Which of 12 films that contain niobium has a density of states near the Fermi level of 0.63 states/eV per atom, within 0.02 states/eV per atom? We calculate the density of states near the Fermi level for one candidate at a time, using PBE in VASP.

The following table gives the mean nearest-neighbour distance of every candidate, taken from earlier calculations.

```
candidate       crystal structure                    film  mean nearest-neighbour distance (Å)
NbC(001)                rock salt                   6.7 Å                               2.1692
HfNbN2(11-20)               P-6m2                   4.6 Å                               2.0439
NbCr3C4(100)                 C2/m                   4.8 Å                               1.8913
TaNbC2(11-20)               P-6m2                   3.7 Å                               2.0648
TiNbSi4(010)                 Amm2                   5.3 Å                               2.4953
NbW3C4(100)                  Imm2                   7.4 Å                               2.1210
TiNb2CN2(110)                I4mm                   8.8 Å                               2.1195
Nb2Rh3Ir3(111)                  –  9 Å, Rh at the surface                               2.6384
NbW2(100)                  I4/mmm                   6.4 Å                               2.6449
Nb2Co3Ir3(111)                  –  9 Å, Co at the surface                               2.5534
NbMo2(0001)             CdI2 type                  14.0 Å                               2.6718
Ta2NbSi6(001)                C222                  13.2 Å                               2.5927
```

The choice was guided by earlier results for films that contain niobium. In that group, those with a larger mean nearest-neighbour distance mostly have a higher density of states near the Fermi level.

1. The first candidate is Ta2NbSi6(001). Its density of states near the Fermi level comes out as 0.68 states/eV per atom.
2. Since the result is too high, we look for a smaller mean nearest-neighbour distance. Nb2Co3Ir3(111) has 2.5534 Å. Its result is 1.11 states/eV per atom.
3. Nb2Co3Ir3(111) did not behave as expected. Its result is further from the target. This shows that mean nearest-neighbour distance is not the only factor. We keep searching. Since the result is too high, we look for a smaller mean nearest-neighbour distance. NbCr3C4(100) has 1.8913 Å. Its result is 0.62 states/eV per atom.

This is within the tolerance. So this crystal is the one, found after three runs.